A search among crystals with the rock-salt structure for a given volume per atom

Which of 9 crystals with the rock-salt structure has a volume per atom of 37.88 Å³, within 0.90 Å³? The volume per atom is calculated for one candidate at a time, with BLYP in GPAW. The mean atomic mass is known for all candidates. It is listed below.

| candidate | mean atomic mass (u) |
|---|---|
| PbTe | 167.4 |
| NbW | 138.4 |
| HfC | 95.3 |
| TiC | 29.9 |
| PbSe | 143.1 |
| GaN | 41.9 |
| SnSe | 98.8 |
| PbS | 119.6 |
| ScAs | 59.9 |

Earlier results for crystals with the rock-salt structure show a trend. Those with a higher mean atomic mass mostly have a larger volume per atom. We use this to guide the choice.

1. We start with SnSe, which gives 29.95 Å³.
2. The value falls short of the target. PbSe, whose mean atomic mass is higher at 143.1 u, is calculated next. It gives 31.99 Å³.
3. This is too low, so the next candidate has a higher mean atomic mass: PbTe, with 167.4 u. It gives 37.95 Å³.

This matches the target of 37.88 Å³. The search stops with this crystal.